# Share of Ga replaced by In required for a target lattice parameter c in AlGa3O6 (Cm)

Calculations with PBEsol in the unnamed plane-wave code are used to find the share of Ga replaced by In at which AlGa3O6 (Cm) has a lattice parameter c of 6.6557 Å, within 0.0040 Å. Runs are restricted to 0, 33.3, 66.7 and 100 %.

A first run is made at 0 % and gives 5.7726 Å. The first run was made at one end of the available settings, and its value was too low. Only settings on one side remain, so 66.7 % was run next. It gave 6.6529 Å. This is within the tolerance, and the search ends after two runs.